Calculations with PBE in Quantum ESPRESSO 7.5 are used to identify which of 9 films that contain boron reaches an electron affinity of 3.887 eV, within 0.090 eV. The candidates are treated one at a time. Relaxation of the crystal structures preceded these calculations and was carried out with PBEsol.

Each candidate's band gap is known from earlier work of this kind and is shown in the following table.

| candidate | crystal structure | film | band gap (eV) |
|---|---|---|---|
| BP(10-10) | wurtzite | 8.3 Å | 0.686 |
| Al2BN3(10-10) | – | 8 Å, B at the surface | 3.317 |
| B3BiSbAs(11-20) | P3m1 | 7.3 Å | 0.209 |
| BN(11-20) | wurtzite | 8.9 Å | 3.849 |
| VBS4(100) | I-4 | 5.0 Å | 0.494 |
| AlB2N3(100) | I-4m2 | 8.1 Å | 1.478 |
| B6As(10-11) | R-3m | 9.7 Å | 0.203 |
| BAs(110) | – | 14 Å, As at the surface | 0.317 |
| In2BN3(110) | – | 11 Å, B at the surface | 0.148 |

The choice of candidates is guided by a trend seen in earlier results for films that contain boron, in which a larger band gap is mostly accompanied by a smaller electron affinity.

1. Calculated first, In2BN3(110) has an electron affinity of 5.822 eV.
2. The result exceeds the target, and the search turns to a larger band gap. The choice is Al2BN3(10-10), at 3.317 eV, which yields 3.134 eV.
3. The result falls short of the target, and the search turns to a smaller band gap. The choice is BP(10-10), at 0.686 eV, which yields 4.437 eV.
4. The target should lie near a band gap of 1.797 eV, by a straight line through the last two results. AlB2N3(100) has 1.478 eV, the nearest value left. The calculation gives 3.873 eV.

This crystal is therefore the one sought, and the search ends here.